A target Debye temperature among crystals of three elements

Out of 9 crystals of three elements, one with a Debye temperature of 191.48 K is sought, within 8.00 K. Each candidate is calculated in turn with PET-MAD-S 1.6 in UPET. For each candidate, the mean atomic mass is already available:

```
candidate         mean atomic mass (u)
TiPdSi2 (Pmn2_1)                 52.61
ZnSiBi2 (R3m)                   127.86
ZrWS2 (Pmm2)                     84.80
GaAlSb2 (P3m1)                   85.06
Ga5Sb4As (I-4m2)                 91.06
Cd2As2O7 (C2/m)                  44.24
In2PN (Pmc2_1)                   68.66
Hf3AlC (Cmcm)                   114.89
Ag2AuSb (P-3m1)                 133.62
```

Previous results for crystals of three elements suggest a link: a higher mean atomic mass mostly comes with a lower Debye temperature. The choice of candidates follows this.

Ag2AuSb is calculated first. The result is 113.79 K.

The result is below the target. A crystal with a lower mean atomic mass is next, Hf3AlC at 114.89 u, and it gives 358.83 K.

Joining the last two results by a straight line suggests a mean atomic mass of about 127.68 u. ZnSiBi2, at 127.86 u, is the nearest remaining candidate and gives 179.52 K.

No match was found. Judging by the results so far and the rule behind the search, the mean atomic mass of the wanted crystal should lie between 114.89 u and 127.86 u. No candidate left to try has a mean atomic mass in that interval. The closest was ZnSiBi2, at 179.52 K.